Among 8 crystals that contain indium, one with a band gap of 2.6 eV, within 0.1 eV, was sought by calculating candidates in sequence with VASP and PBEsol. Earlier calculations give the mean nearest-neighbour distance for every candidate, as shown below.

```
candidate	structure	mean nearest-neighbour distance (Å)
SrMg2InSn	I4mm	2.9961
Sc2Al3InN6	P31m	1.9440
GaInSbAs	Ima2	2.5780
InAu2N	P4/mmm	2.2010
Al3In2AsP4	Imm2	2.4088
AlInSe3	Cm	2.5136
CaIn3	Cu3Au type	3.2786
Al3GaIn2Sb2As4	Cm	2.5155
```

For crystals that contain indium, earlier results indicate that the band gap is mostly smaller where the mean nearest-neighbour distance is larger. I chose the candidates accordingly.

I began with GaInSbAs, which gave 0.0 eV. This is too low, so I turned to a crystal with a smaller mean nearest-neighbour distance: InAu2N, whose mean nearest-neighbour distance is 2.2010 Å. It gave 0.0 eV. With the result too low, a smaller mean nearest-neighbour distance was called for, and Sc2Al3InN6 (1.9440 Å) came next, giving 2.6 eV. That places the crystal within the tolerance, and the search among the candidates ended there.